Using SevenNet-l3i5 in SevenNet 0.13.0, we compute the maximum zone-centre phonon frequency without LO shift of 10 crystals that contain nitrogen one by one until a candidate reaches 700.63 cm⁻¹ within 20.00 cm⁻¹.

The candidates and their known mean atomic mass are as follows.

```
candidate,structure,mean atomic mass (u)
Nb3N2,R-3m,61.35
AlInSbN,R3m,69.39
Cr6PdRuN2,P4/mmm,54.75
ZrHfTaN3,P3m1,82.11
ScBN2,C2/m,20.95
GaAlN2,P-4m2,31.18
ZrHfNbN3,I4mm,67.44
Zr2Hf2CN2,R3m,82.78
ZrHf4CN4,R3m,87.32
Sc6GaN7,Immm,31.25
```

The choice of candidates follows a trend seen in earlier results for crystals that contain nitrogen. In these, a higher mean atomic mass usually comes with a lower maximum zone-centre phonon frequency without LO shift.

For Nb3N2, the first candidate, the calculation gives 570.24 cm⁻¹. The result lies below the target, which points to Sc6GaN7 with its lower mean atomic mass of 31.25 u. It yields 631.99 cm⁻¹. The value falls short of the target. We therefore choose ScBN2, whose mean atomic mass is lower at 20.95 u, and obtain 1093.91 cm⁻¹. A linear estimate from the last two results places the target near a mean atomic mass of 29.72 u. The nearest remaining candidate, GaAlN2 with 31.18 u, yields 702.56 cm⁻¹. This crystal is therefore the one we look for, and the search ends.